Candidates: 14 crystals that contain oxygen. The density of each is calculated in turn with r2SCAN+rVV10 in the unnamed code until one reaches 4.5 g/cm³ within 0.2 g/cm³. Known mean atomic mass for all candidates:

```
candidate	structure	mean atomic mass (u)
SrBi2O6	P-31m	67
Ba2LaTaO6	Fm-3m	69
GaBO3	R-3c	26
CdO	rock salt	64
ZnSiGe2O5	P3m1	35
MgCO3	R-3c	17
CaMgSi2O6	C2/c	22
Ba2HfTiO6	P4/mmm	60
Si3SnO8	P3m1	28
SiSn2PbO8	P2	50
LaTaO4	P2/c	64
MgHfO3	R3c	50
GaBiO3	R3c	65
HfNbPb2O6	P4/mmm	78
```

For crystals that contain oxygen, earlier results show that those with a higher mean atomic mass mostly have a higher density. The next candidate is chosen on this basis.

1. The first candidate is Si3SnO8, with a density of 2.4 g/cm³.
2. The last value is too low. Moving to a higher mean atomic mass, the next candidate is SiSn2PbO8, with 50 u. It gives 7.5 g/cm³.
3. From a straight line through the two latest results, the target corresponds to a mean atomic mass of about 37 u. The next candidate is ZnSiGe2O5, at 35 u, with a result of 4.6 g/cm³.

This crystal is the one sought. The search is complete.